# Matching the band gap to a target across crystals of four elements

Task: among 12 crystals of four elements, find one with a band gap of 0.468 eV ± 0.090 eV. Each candidate is calculated separately with TPSS in VASP 6.6.1.

The candidates and their formation energies, as obtained in earlier calculations:

```
candidate	structure	formation energy (eV/atom)
Y2ScInN4	Pmmm	-1.310
Mg6As2PBr3	R32	-0.811
Al2In3BN6	P31m	-0.318
Ba2TaAsO6	Fm-3m	-2.533
Al2In2SbAs3	Pm	-0.256
SiGe2SnO8	Imm2	-1.914
MnCoPdPt	P4mm	-0.058
Sr2MgTeO6	Fm-3m	-2.385
Ba2TaGaO6	P4/mmm	-2.782
HfTi2CN2	P3m1	-1.565
HfSi4GeN8	R3m	-0.814
ZrHfTi6O16	Pmmm	-3.142
```

Guide for the choice: in earlier results for crystals of four elements, the band gap was mostly smaller where the formation energy was higher.

We start with Mg6As2PBr3 and obtain 0.820 eV.

The value exceeds the target, so the next candidate has a higher formation energy. Al2In3BN6, at -0.318 eV/atom, gives 0.682 eV.

Above the target. Next is MnCoPdPt, whose formation energy is higher at -0.058 eV/atom, with a result of 0.000 eV.

From the last two results, a linear estimate puts the target near a formation energy of -0.236 eV/atom. The next candidate is therefore Al2In2SbAs3, with -0.256 eV/atom. It gives 0.468 eV.

That is the crystal sought. Search complete after four runs.